The aim is a surface energy of 0.343 J/m² for CuAuSb2 (P-3m1), within 0.004 J/m², by changing the thickness of a film with (10-10) faces. Each setting was calculated with PET-MAD-S 1.6, using UPET. One thing to be aware of is that the setting cannot be varied freely. Runs are possible at 3.8, 7.5, 11.3 and 15.1 Å and at no other values.

The first run, at 15.1 Å, gives 0.395 J/m². Starting at an extreme setting has a useful consequence here: the value was too high, so every remaining candidate lies on the same side. The next run used 11.3 Å and returned 0.377 J/m². Moving in the same direction was correct but did not go far enough. At 3.8 Å, further along, the value is 0.315 J/m². Between 3.8 Å and 11.3 Å lies the target, and 7.5 Å lies between them as well. At 7.5 Å the value is 0.345 J/m². This result is within the tolerance, which ends the search.

If it helps, this table lists each run from the first to the last.

```
thickness (Å)  surface energy (J/m²)
15.1                           0.395
11.3                           0.377
3.8                            0.315
7.5                            0.345
```